Calculations with PET-OMat-S in UPET 0.3.1 were used to find the biaxial strain in the (001) plane at which LaTa2AlS8 (Cm) has a mean nearest-neighbour distance of 2.337 Å, within 0.001 Å. Runs can be performed at -3, -2, -1 and 0 %, and at no other setting.

The initial run at 0 % resulted in 2.341 Å. So far the result is too high. It is known that stretching a crystal usually moves its atoms apart. The search therefore moves to -2 %. There the value is 2.334 Å. A straight line through the last two runs reaches the target at about -1.1 %. The nearest available setting is -1 %, which gave 2.337 Å. This lies within the tolerance of the target value. No further runs are needed.